Here is how I found the share of Si replaced by Ge at which Si (diamond) has a transverse speed of sound of 5.4 km/s, to within 0.1 km/s. All runs were done with r2SCAN in GPAW. Bear in mind that the calculations can be set up at 0, 12.5, 50, 87.5 and 100 % and at no other settings.

My starting point was 12.5 %, and the result there was 5.0 km/s. The value was too low. A single run says nothing about the direction, so the second run went to 0 %, where the result was 5.4 km/s. Since this lies within the tolerance, the search was complete after two runs.